The task is to find, among 10 crystals of space group P2/m that contain tungsten, one whose mean nearest-neighbour distance equals 2.7596 Å to within 0.0300 Å. Candidates are calculated one after another with PBE, using VASP 6.6.1. Each candidate's mean atomic mass is known from the outset and appears in the table below.

| candidate | mean atomic mass (u) |
|---|---|
| ReWMoO9 | 50.8 |
| TiNi2WSi4 | 57.7 |
| WMo7 | 106.9 |
| PtW3 | 186.7 |
| Ta2NbWS8 | 74.6 |
| NaW2S4 | 74.1 |
| TiTa2W3 | 160.2 |
| AgW3 | 164.8 |
| Ta2NbWO8 | 63.9 |
| Ta2NbWSe8 | 105.9 |

Among crystals of space group P2/m that contain tungsten, previous calculations indicate that a higher mean atomic mass usually goes with a larger mean nearest-neighbour distance. This trend informs which candidate to examine next. The first candidate is Ta2NbWSe8, whose mean nearest-neighbour distance comes out as 2.5526 Å. With the value below the target, TiTa2W3 is chosen for its higher mean atomic mass of 160.2 u. Its result is 2.7670 Å. With this value close to 2.7596 Å, the search has found its crystal after two runs.